# Tuning the density of ZnCo3F8 (P2/m) through the share of Co replaced by Mn

The aim of this part of the work was to locate the share of Co replaced by Mn for which the density of ZnCo3F8 (P2/m) equals 4.5 g/cm³ within a tolerance of 0.1 g/cm³. The calculations were carried out with SevenNet-0 in SevenNet. Since runs are possible only at 0, 33.3, 66.7 and 100 %, the answer is restricted to these values.

The first calculation, at 100 %, gives 3.9 g/cm³. The opening run used an extreme setting and fell short of the target. This left settings on only one side to test, so 33.3 % was tried next and yielded 4.3 g/cm³. The direction of the last step was correct, but its size was insufficient. A run further along, at 0 %, gives 4.5 g/cm³. This is close enough to the target of 4.5 g/cm³ to fall within the tolerance, which ended the search.